Calculations with PBE in GPAW 26.7.0 are used to find the share of Se replaced by Te that brings the lattice parameter a of Ga2SeS (single layer) to 3.90 Å, within 0.01 Å. Calculations can be done at 0, 33.3, 66.7 and 100 % and at no other setting.

At 33.3 %, the first run gives 3.78 Å. This is too low, and one run does not show which way to go, so a second run is made at 66.7 %. It gives 3.84 Å.

The last step went the right way but not far enough, so the next run is at 100 %, further on. It gives 3.90 Å. With this value the target of 3.90 Å is met, and no further run is needed.